Among 9 crystals of space group Pm that contain boron, we seek one whose formation energy is -0.35 eV/atom, to within 0.03 eV/atom. Each candidate is calculated in turn with MACE-MPA-0, using MACE.

Earlier calculations provide the mean nearest-neighbour distance for every candidate. These values are collected below.

```
candidate,mean nearest-neighbour distance (Å)
Al7BSb4As4,2.467
ScGa2BN4,1.773
InB3Sb2P2,2.089
Co2NiPtB4,1.981
Ga2InBN4,1.778
AlGa2BSb4,2.496
Al2B2PN3,1.692
AlGa2BAs4,2.311
Fe2NiPdB4,1.973
```

For crystals of space group Pm that contain boron, earlier results indicate that the formation energy is mostly higher where the mean nearest-neighbour distance is larger. The choice of candidate is guided accordingly. The first candidate is Fe2NiPdB4. Its formation energy comes out as -0.16 eV/atom. As the result is too high, we proceed to Ga2InBN4, whose mean nearest-neighbour distance of 1.778 Å is smaller. The calculation gives -0.23 eV/atom. Since the value is too high, the next candidate should have a smaller mean nearest-neighbour distance. We choose Al2B2PN3 (1.692 Å), which gives -0.78 eV/atom. From a linear estimate based on the last two results, the target should lie at a mean nearest-neighbour distance of about 1.759 Å. The nearest candidate left is ScGa2BN4 (1.773 Å), which gives -0.70 eV/atom. Let us summarize the search. Following its rule and the results gathered, one expects the desired crystal to have a mean nearest-neighbour distance no lower than 1.773 Å and no higher than 1.778 Å. Inspection of the remaining candidates shows that none has a mean nearest-neighbour distance in this interval, so the search yields no crystal. For comparison, Ga2InBN4 gave the closest value, -0.23 eV/atom, over the four runs carried out.